Sought: the biaxial strain in the (010) plane at which the band gap of Cs2Pb2I3Br3 (Cmmm) reaches 1.207 eV, within 0.010 eV. This is answered by calculations with PBEsol in the unnamed code. Only the settings -0.75, 0, +0.75 and +1.5 % can be used for runs.

A first run at 0 % gives 1.299 eV. The value is too high, and the direction to go is not yet clear. A second run at +1.5 % gives 1.453 eV. A linear estimate from the last two runs puts the target near −0.90 %. The closest setting available is −0.75 %, which gives 1.214 eV. The target is reached within the tolerance, and the search is stopped.